Using PET-OMat-S in UPET 0.3.1, we calculate the maximum zone-centre phonon frequency without LO shift of 11 crystals of space group Pmn2_1 one at a time until we find one at 254.58 cm⁻¹, within 20.00 cm⁻¹. The following table lists the mean atomic mass of each candidate, known before the search.

```
candidate	mean atomic mass (u)
Pt2SiGe	122.72
CuAuGe2	101.44
TiAlPdAs	64.05
TiVNiGe	57.53
Li2AlGaO4	21.82
Ni2SiGe	54.53
Pd2SiGe	78.39
NiPdB2	46.68
ScVSi2	38.02
NiPdGe	79.25
NiAuGe2	100.23
```

Within crystals of space group Pmn2_1, earlier results link a higher mean atomic mass to a lower maximum zone-centre phonon frequency without LO shift in most cases. This relation shapes the choice of candidates.

We started with TiAlPdAs, which gives 303.14 cm⁻¹. Since the value is too high, we picked Pd2SiGe, which has a higher mean atomic mass of 78.39 u. The result is 347.95 cm⁻¹. The result for Pd2SiGe moved away from the target, against the rule of thumb, so the mean atomic mass is not all that counts. Since the value is too high, we picked NiAuGe2, which has a higher mean atomic mass of 100.23 u. The result is 246.24 cm⁻¹. This crystal meets the target within the tolerance, so no further candidates were needed after three runs.